# Finding the pressure that gives TaAsO4 (Cmmm) a desired volume per atom

We want to find the pressure at which TaAsO4 (Cmmm) has a volume per atom of 11.775 Å³, to within 0.010 Å³, using PET-OMAD-S+D3(BJ) calculations in UPET. Calculations are available only at the following settings: 0, 1.5, 3 and 4.5 GPa.

Starting at 0 GPa, the result is 11.869 Å³. With the result too high, we can rely on a simple physical fact: pressure lowers the volume per atom. The setting that this suggests next is 3 GPa, and it gives 11.676 Å³. The last two runs, joined by a straight line, suggest about 1.5 GPa. We therefore try 1.5 GPa, the nearest available setting, which gives 11.768 Å³. That is close enough to the target of 11.775 Å³, and the search stops.